### Locating the biaxial strain in the (001) plane at which HfTa2C3 (Immm) attains a required density

We sought the biaxial strain in the (001) plane at which the density of HfTa2C3 (Immm) reaches 13.79 g/cm³, within 0.02 g/cm³, using PW91 calculations in SIESTA. Runs are available at -1.5, -1, -0.5 and 0 % and at no other settings.

The first run, at -1.5 %, gives 14.00 g/cm³.

The value obtained so far is too high. Since stretching a crystal usually lowers its density, the next run was made at -0.5 %, which gives 13.80 g/cm³. With the target of 13.79 g/cm³ now matched within the tolerance, the search ends after two runs.